The task is to find the share of Sn replaced by Hf that gives CaSnO3 (Pnma) a lattice parameter c of 5.4603 Å within 0.0009 Å. Each run is an LDA calculation in VASP. Calculations can only be done at 0, 25, 50, 75 and 100 %.

The first run is at 50 % and gives 5.4634 Å.
The value is above the target. With a single point the direction is unknown, so I tried 75 % next, which gives 5.4679 Å.
From the last two runs, a linear estimate lands at about 33 %. At 25 %, the closest setting available, the result is 5.4598 Å.
That meets the target within the tolerance, and the search ends there.